# Screening crystals of four elements for a target effective hole mass

The target is an effective hole mass of 2.51 mₑ within 0.09 mₑ. Candidates are 12 crystals of four elements, calculated successively with optB88-vdW in SIESTA. Structures were relaxed beforehand with PBE. Each candidate's band gap, taken from earlier calculations, is listed in the table.

| candidate | band gap (eV) |
|---|---|
| Ga2BAsN4 (Pm) | 0.48 |
| SiGe2SnO8 (Pm) | 1.19 |
| Y2ScInN4 (Cm) | 0.99 |
| AlGaInP3 (Imm2) | 1.42 |
| SiGeSn2O8 (P2/m) | 0.93 |
| YScGa2N4 (R3m) | 0.72 |
| AlGaInAs3 (Imm2) | 0.30 |
| NaLiTa2O6 (R3) | 3.27 |
| ScGa2BN4 (Pm) | 2.30 |
| Zr2TiSiO8 (Cmmm) | 1.57 |
| Zr2SiGeO8 (Cmmm) | 1.12 |
| Sc2AsPO8 (I-4m2) | 3.66 |

For crystals of four elements, earlier results link a larger band gap mostly to a larger effective hole mass. This guides the selection.

The calculation begins with ScGa2BN4 and yields 0.46 mₑ.

The result falls short of the target. Next is Sc2AsPO8, with a larger band gap of 3.66 eV, which yields 3.07 mₑ.

Linear estimation suggests a band gap of about 3.37 eV. Among those left, NaLiTa2O6 (3.27 eV) is closest, with a result of 2.52 mₑ.

With this result, the crystal matching 2.51 mₑ is found.